Finding the strain along [001] under uniaxial stress that gives Si9Sn (I-4m2) its target transverse strain

This part of the work searches over strain along [001] under uniaxial stress for Si9Sn (I-4m2) until its transverse strain matches -0.157 % to within 0.030 %, using PBEsol calculations in VASP. We can carry out the calculations at -1, -0.5, +0.5 and +1 %, and at no other settings.

The first run, at -1 %, gives 0.295 %.
Our current value is too high, and a crystal that is stretched in one direction usually shrinks across it. That tells us which side to search, so the next setting was -0.5 %, giving 0.146 %.
The linear estimate from the two most recent runs is about +0.52 %, so we went to the nearest available setting, +0.5 %. That gives -0.143 %.
That result falls inside the tolerance, which completes the search.

Here are all the runs so far, in the order they were made.

```
strain (%)  transverse strain (%)
-1                          0.295
-0.5                        0.146
0.5                        -0.143
```